This section determines the strain along [0001] under uniaxial stress for which Al4C3 (R-3m) has a lattice thermal conductivity at 300 K of 24.94 W/(m K), with a tolerance of 0.10 W/(m K). The calculations were done with VASP at the PBEsol level. Calculations are available only at the following settings: 0, +0.75, +1.5 and +2.25 %.

A first calculation at +2.25 % yields 23.62 W/(m K). The first run used a setting at one end of the range, and its result was too low. Only settings on one side of it remain, so +1.5 % is run next. It gives 24.35 W/(m K). A straight line through the last two runs reaches the target at about +0.89 %. The nearest available setting is +0.75 %, which gives 25.00 W/(m K). The result is within the tolerance, so no further runs are needed. Total: three runs.